For AgGe2BiP4 (I-4), the aim is a volume per atom of 24.199 Å³ within 0.006 Å³, reached by varying the biaxial strain in the (001) plane. The runs use PBE in GPAW. Calculations are available only at the settings -1, 0, +1 and +2 %.

At 0 %, the initial run gives 24.115 Å³. The value obtained so far is too low. Since stretching a crystal usually gives it more volume, the next run uses +2 %, which gives 24.212 Å³. The target falls between the values obtained at 0 % and +2 %. A run at +1 %, which lies between these settings, yields 24.182 Å³. The search concludes without success. The target of 24.199 Å³ lies between the values for the adjacent settings +1 % and +2 %, and both miss it by more than the tolerance. The closer value, 24.212 Å³, belongs to +2 %. A linear estimate puts the required setting at about +1.6 %.